Here is a search problem. Which of these 15 crystals of space group P6_3/mmc has a maximum zone-centre phonon frequency without LO shift of 475.0 cm⁻¹ to within 30.0 cm⁻¹? We answer it with VASP at the PBEsol level, one candidate after another.

Here is the mean nearest-neighbour distance of each candidate, taken from earlier calculations.

| candidate | mean nearest-neighbour distance (Å) |
|---|---|
| RbScO2 | 2.24 |
| Ti2InC | 2.33 |
| SrO | 2.45 |
| Li3P | 2.46 |
| BaHCl | 2.77 |
| SrCuSb | 2.85 |
| BaIn2P2 | 2.74 |
| Co2Mo | 2.42 |
| AgBiO2 | 2.12 |
| RbBr | 3.36 |
| InC | 2.22 |
| SrIn2P2 | 2.70 |
| Ba3BPO3 | 2.13 |
| Hf2InN | 2.43 |
| BaH2 | 2.67 |

Earlier results for crystals of space group P6_3/mmc show that those with a larger mean nearest-neighbour distance mostly have a lower maximum zone-centre phonon frequency without LO shift. We use this to guide the choice.

1. As a first try we take BaIn2P2. The calculated maximum zone-centre phonon frequency without LO shift is 263.1 cm⁻¹.
2. Being below the target, the result points to a smaller mean nearest-neighbour distance. For Li3P (mean nearest-neighbour distance 2.46 Å), the calculation gave 492.4 cm⁻¹.

That is close enough. Li3P gives 492.4 cm⁻¹, and the target of 475.0 cm⁻¹ is met after two runs.